# Selecting from crystals of space group P3m1 by transverse speed of sound

Among 10 crystals of space group P3m1, we look for one with a transverse speed of sound of 2.70 km/s within 0.08 km/s, calculating candidates one at a time with r2SCAN in GPAW.

The table gives the known mean atomic mass of each candidate.

```
candidate   mean atomic mass (u)
AlInAsP                    61.92
Cd2TeSe                   107.85
Ga3SbP2                    65.48
Ga3As2P                    65.00
Si3Sn                      50.74
Al3Ga3As5P                 57.97
Al2SbAs                    62.66
In3SbP2                    88.03
Al3SbP2                    44.11
Cd2HgTe2S                 118.78
```

Previous results for crystals of space group P3m1 link a higher mean atomic mass mostly to a lower transverse speed of sound, and the choice is based on this. We start with Al3SbP2, whose transverse speed of sound comes out as 3.71 km/s. Since the result is too high, we turn to a higher mean atomic mass and take Ga3SbP2 (65.48 u). It gives 3.13 km/s. From the last two results, a straight line suggests a mean atomic mass of about 81.32 u. In3SbP2, with 88.03 u, is nearest among the rest and gives 2.37 km/s. The search stopped without a match. A mean atomic mass between 65.48 u and 88.03 u would be expected from the results and the guiding rule, but no candidate left to try falls in that range. The value closest to it was 2.37 km/s, obtained for In3SbP2.